### How the biaxial strain in the (0001) plane must be set to reach the wanted mean nearest-neighbour distance in TaNbC2 (P-6m2)

We seek the biaxial strain in the (0001) plane at which TaNbC2 (P-6m2) has a mean nearest-neighbour distance of 2.1821 Å (tolerance 0.0030 Å). The mean nearest-neighbour distance is calculated with PET-OMat-S, using UPET. The runs are restricted to -0.8, 0, +0.8 and +1.6 %, and no other settings are available.

Starting at 0 %, the calculation gives 2.1469 Å. The value so far is too low. Since stretching a crystal usually moves its atoms apart, the next setting to try is +0.8 %, which gives 2.1639 Å. A straight line through the two latest results meets the target near +1.66 %, so the next run is at +1.6 %: 2.1811 Å. That is close enough to the target, so we stop here.